# Pressure needed for a given volume per atom in AlGa2AsP2 (P3m1)

Goal: find the pressure at which the volume per atom of AlGa2AsP2 (P3m1) reaches 21.7 Å³, within 0.1 Å³. Calculations with GFN1-xTB in tblite 0.8.0. We can compute at 0, 2, 4 and 6 GPa, and at no setting in between.

The starting run, at 0 GPa, yields 22.3 Å³.
Current result: too high. Because pressure lowers the volume per atom, 2 GPa is the setting to try next. The run gives 21.7 Å³.
That meets the target of 21.7 Å³ within tolerance. Search closed after two runs.